Here is how I searched 14 crystals that contain platinum for a volume per atom of 12.41 Å³, within 0.20 Å³. The runs used EAM in LAMMPS 22 Jul 2025, one candidate at a time. Each candidate's mean atomic mass was already available:

| candidate | mean atomic mass (u) |
|---|---|
| FeCoPt (Imm2) | 103 |
| FeCuPt2 (Pmmm) | 127 |
| Ag2AuPt3 (P4/mmm) | 166 |
| Co2CuPt (P2/m) | 94 |
| CoCu2Pt (R3m) | 95 |
| Co2NiCu4Pt (P4mm) | 78 |
| FeNi2Pt3 (P4/mmm) | 126 |
| Co3PdPt3 (R3) | 124 |
| Co3PdPt2 (P4/mmm) | 112 |
| FeNiPt (P3m1) | 103 |
| AgPt (Pmmm) | 151 |
| Fe7NiPt8 (Cmmm) | 126 |
| AuPd3Pt (Pmmm) | 142 |
| Co4NiPt2 (C2/m) | 98 |

I chose by mean atomic mass. In earlier results for crystals that contain platinum, crystals with a higher mean atomic mass mostly have a larger volume per atom.

The first run was for Co3PdPt3. It gave a volume per atom of 13.20 Å³. Too high. Next was Co3PdPt2, with a lower mean atomic mass of 112 u. The result was 12.96 Å³. A straight line through the last two results puts the target at a mean atomic mass of about 84 u. Of those left, Co2NiCu4Pt comes nearest, at 78 u. It gave 11.81 Å³. From the last two results, a linear estimate suggests a mean atomic mass of about 96 u. So I ran CoCu2Pt, whose mean atomic mass of 95 u is closest. That gave 12.33 Å³. That matches 12.41 Å³ within the tolerance. This is the one. It took four runs.